# Search among crystals that contain vanadium for a wanted quasiparticle mass enhancement

Question: which of 13 crystals that contain vanadium has a quasiparticle mass enhancement of 2.144, within 0.040? The quasiparticle mass enhancement is calculated for one candidate at a time with PBEsol+DMFT in w2dynamics. The crystal structures were relaxed beforehand with r2SCAN. The DMFT results are for the paramagnetic state at 600 K.

Known maximum instantaneous d-shell moment per candidate, taken from previous calculations:

| candidate | structure | max. instantaneous moment of a d shell (μB) |
|---|---|---|
| HfV3N4 | Pm-3m | 1.925 |
| TaNbVN3 | P-6 | 1.705 |
| V2W3C5 | P-6m2 | 1.749 |
| VCo2SiGe | Cmcm | 2.499 |
| V2Co4Si3Ge | Amm2 | 2.348 |
| VB2 | P6/mmm | 1.762 |
| VGa | Cmcm | 1.950 |
| TiVGe | P4/nmm | 1.848 |
| VGaNi2 | Heusler | 1.926 |
| Nb2V2N5 | Cm | 1.732 |
| TaVSi2P2 | P4mm | 1.785 |
| Ta3VN5 | Cm | 1.803 |
| TaV2N3 | R32 | 1.667 |

The choice of candidate relies on earlier results for crystals that contain vanadium, in which a larger maximum instantaneous d-shell moment mostly came with a larger quasiparticle mass enhancement.

Starting with TiVGe, the quasiparticle mass enhancement comes out as 1.236. A larger maximum instantaneous d-shell moment should raise the result. Candidate V2Co4Si3Ge (2.348 μB) gives 2.162. This crystal meets the target within tolerance, found after two runs. End of search.